The thickness of a hydrogen-capped film with (11-20) faces at which the electron affinity of Si3Ge (P3m1) reaches 3.6 eV, within 0.1 eV, is determined from calculations with LDA in Quantum ESPRESSO. The settings accessible to the calculations are restricted to 3.8, 5.8, 7.7 and 9.6 Å.

The initial run is performed at 3.8 Å and gives 2.9 eV. Since the value at the extreme setting used first was too low, the search was continued on the only remaining side, with 5.8 Å. A value of 3.3 eV was obtained.

The previous step went in the right direction but not far enough. The next calculation is therefore performed further on, at 7.7 Å, and gives 3.4 eV. Although the last step was in the correct direction, it was too small. A run at 9.6 Å, further along, yields 3.6 eV. This is within the tolerance of the target, 3.6 eV, and the search was ended after four runs.